# Matching a set maximum instantaneous d-shell moment within a group of crystals of two elements

Among 10 crystals of two elements, one with a maximum instantaneous d-shell moment of 1.64 μB (tolerance 0.05 μB) is sought. Each candidate is calculated in turn with PBEsol+DMFT in w2dynamics. All structures had been relaxed with PBEsol first. The calculations assume a paramagnet at 600 K.

Each candidate's maximum lasting d-shell moment, taken from earlier calculations, is listed below.

| candidate | max. lasting moment of a d shell (μB) |
|---|---|
| MnCu5 (Cmmm) | 3.5 |
| FeCo5 (P-62m) | 1.4 |
| Mn3B4 (Immm) | 1.2 |
| MoC (NiAs type) | 0.1 |
| NiSe2 (Pa-3) | 0.2 |
| CoNi7 (Fm-3m) | 1.4 |
| MnB (I4_1/amd) | 1.1 |
| YNi2 (cubic Laves) | 0.0 |
| V3N (P-6m2) | 0.4 |
| Au4Mo (C2/m) | 1.5 |

For crystals of two elements, earlier results link a larger maximum lasting d-shell moment mostly to a larger maximum instantaneous d-shell moment. The next candidate is picked accordingly.

The first run, for YNi2, gives 1.02 μB. The result is too low. MnB, with the larger maximum lasting d-shell moment of 1.1 μB, follows and gives 2.15 μB. By a straight line through the last two results, the target lies at a maximum lasting d-shell moment of about 0.6 μB, so V3N (0.4 μB) is next: 1.98 μB. Above the target, so a smaller maximum lasting d-shell moment is needed: MoC, at 0.1 μB, gives 1.72 μB. The search closes without a find. Between 0.0 μB and 0.1 μB, where the results and the guiding rule put the maximum lasting d-shell moment of the wanted crystal, there is no untried candidate. Of all results, the one for MoC came closest, at 1.72 μB.